Using CP2K 2026.2 with optB88-vdW, we calculate the Fermi velocity of 9 crystals of space group R3m one at a time, until one reaches 5.32 ×10⁵ m/s within 0.10 ×10⁵ m/s. The structures had been relaxed beforehand with PBEsol.

The table below lists the mean atomic mass of each candidate, which is already known.

| candidate | mean atomic mass (u) |
|---|---|
| MoSiC2 | 37.01 |
| TaSiC2 | 58.26 |
| Hg2PF | 112.79 |
| HfTiSiN | 67.11 |
| HfVSiN | 67.88 |
| TiMoC | 51.94 |
| TaNbCN | 74.97 |
| Hg2PCl | 116.90 |
| SrHfBiSb | 149.21 |

Guiding the search is a trend seen earlier in crystals of space group R3m, whose members with a higher mean atomic mass mostly show a higher Fermi velocity.

The first candidate is HfVSiN, with a Fermi velocity of 3.28 ×10⁵ m/s. With the result too low, we turn to Hg2PF, which has a higher mean atomic mass (112.79 u). Result: 5.32 ×10⁵ m/s. This crystal is the one sought, so the search ends after two runs.